Question: which of 8 crystals with the zinc-blende structure has a minimum direct gap of 7.453 eV, within 0.100 eV? We calculate the minimum direct gap with TPSS in VASP 6.6.1, one candidate at a time.

The mean atomic mass is known for all candidates. Here it is:

```
candidate  mean atomic mass (u)
AlAs                       51.0
AlN                        20.5
AlSb                       74.4
SiC                        20.0
CdS                        72.2
CdSe                       95.7
GaN                        41.9
BeO                        12.5
```

Earlier results for crystals with the zinc-blende structure show that those with a higher mean atomic mass mostly have a smaller minimum direct gap. That guides the choice here.

First candidate: AlAs. Its minimum direct gap comes out at 2.167 eV. Since that is too low, we pick a crystal with a lower mean atomic mass, namely BeO at 12.5 u. It gives 7.404 eV. That matches the target of 7.453 eV, so this crystal is the one, found after two runs.